### Finding the pressure at which MoSi2 (Fddd) has the required shortest interatomic distance

The aim is to find the pressure at which the shortest interatomic distance of MoSi2 (Fddd) comes to 2.522 Å, within 0.001 Å, using PBEsol calculations in the unnamed code. Calculations can be carried out only at the following settings: -2, -1, 0, 0.3, 0.7, 1.5, 3, 5, 7.5 and 10 GPa.

A first run at 0 GPa yields 2.540 Å. It is known that pressure usually brings the atoms closer together. With the current value too high, the search moves to 5 GPa, and the run returns 2.526 Å.

Next, a linear estimate through the last two runs gives about 6.43 GPa, so the run is made at 7.5 GPa, the nearest available. It gives 2.519 Å. Results for the neighbouring settings 5 GPa and 7.5 GPa lie on either side of the target of 2.522 Å, and both miss the tolerance. Closest is 7.5 GPa, which gives 2.519 Å. A linear estimate between the two puts the target at about 6.43 GPa.